The task is to locate the biaxial strain in the (010) plane for which the band gap of Ga2AsP (Cm) equals 1.487 eV, with a tolerance of 0.050 eV. All runs use HSE06 in VASP 6.6.1. The geometries come from an earlier relaxation with r2SCAN. Runs can be carried out at 0, +1, +2 and +3 %, and at no other settings.

The first run, at 0 %, gives 2.052 eV. Because the opening run at the extreme end of the range already produced a value above the target, the search could move in one direction only. At +1 % the result was 1.841 eV.

Drawing a straight line through the two most recent results puts the target near +2.7 %. The closest setting that can be used, +3 %, yields 1.394 eV. The target lies between the results at +1 % and +3 %, so the next run is made at +2 %, between the two. It gives 1.619 eV. The target 1.487 eV falls between the results for +2 % and +3 %, which are adjacent settings. Both miss the tolerance. Closest: +3 %, at 1.394 eV. A straight line between the two results crosses the target near +2.6 %.

The following table collects every run described in this article, arranged in the sequence in which it was performed.

| strain (%) | band gap (eV) |
|---|---|
| 0 | 2.052 |
| 1 | 1.841 |
| 3 | 1.394 |
| 2 | 1.619 |